We sought the strain along [11-20] under uniaxial stress at which the minimum direct gap of NaBiS2 (R-3m) reaches 2.07 eV, within 0.01 eV. The minimum direct gap was calculated with HSE03 in the unnamed plane-wave code. The crystal structures had been relaxed beforehand with PBEsol. Only 0, +1, +2 and +3 % are available as settings for the runs.

A first calculation at 0 % yields 2.12 eV. Since the first run used an extreme setting and came out too high, the search could only continue in one direction. +1 % was next and gave 2.10 eV.

The target was not yet reached, so we went on to +2 %. It gives 2.07 eV. The search ends at +2 %, which gives 2.07 eV. This took three runs.